We look for a minimum direct gap of 4.7 eV, within 0.1 eV, among 8 crystals of three elements. Each candidate is calculated in turn with M06-SX in VASP 6.6.1. The crystal structures were relaxed beforehand with HSE06, a different method from the one used for these values.

For every candidate the mean atomic mass is known in advance. It is given in the table below.

| candidate | structure | mean atomic mass (u) |
|---|---|---|
| NaNbO3 | P4mm | 32.78 |
| CdGeP2 | I-42d | 61.75 |
| AgNbO3 | P4mm | 49.75 |
| CsPbI3 | Pnma | 144.16 |
| VTlF8 | Amm2 | 40.73 |
| MgCN2 | R-3m | 16.08 |
| ScVO4 | I4_1/amd | 26.65 |
| Na2CO3 | P6_3/mmc | 17.66 |

To choose among the candidates, we use what earlier results show for crystals of three elements: a higher mean atomic mass mostly comes with a smaller minimum direct gap. We start with CsPbI3. Its minimum direct gap comes out as 3.5 eV. That is below the target, so the next candidate has a lower mean atomic mass: CdGeP2, at 61.75 u. It gives 1.8 eV. For CdGeP2 the value went the wrong way. This shows that mean atomic mass is only a rough guide, and the search continues. Since the value lies below the target, we take MgCN2, whose mean atomic mass is lower at 16.08 u. Its result is 6.1 eV. A straight line through the last two results puts the target at a mean atomic mass of about 30.95 u. Of the crystals left, NaNbO3 comes nearest, at 32.78 u, and gives 4.7 eV. That matches the target 4.7 eV within the tolerance, and the search ends after four runs.